Goal: one of 10 crystals of space group C2 that contain selenium with a lattice parameter c of 6.2085 Å, within 0.0300 Å. Candidates are calculated singly with HSE06 in the unnamed plane-wave code. I start from the known mean atomic mass of the candidates, listed here.

```
candidate,mean atomic mass (u)
Al2Cu2SeS3,45
AlGaCu2Se2O2,52
Li2Al2Te3Se,66
In2CuAgTe2Se2,102
Ga2Ag2TeSe3,90
ZnAg2SiSe2S2,66
Al2Au2SeS3,78
Li2In4Bi2SeS3,89
Ga2Cu2SeS3,55
Al2Ag2SeS3,56
```

For crystals of space group C2 that contain selenium, earlier results link a higher mean atomic mass to a larger lattice parameter c in most cases. I pick candidates with this in mind.

First I calculate Ga2Cu2SeS3 and get 5.4479 Å. Too low, so I move to a higher mean atomic mass and pick Ga2Ag2TeSe3 (90 u). The result is 6.1786 Å. This crystal meets the target, and I end the search.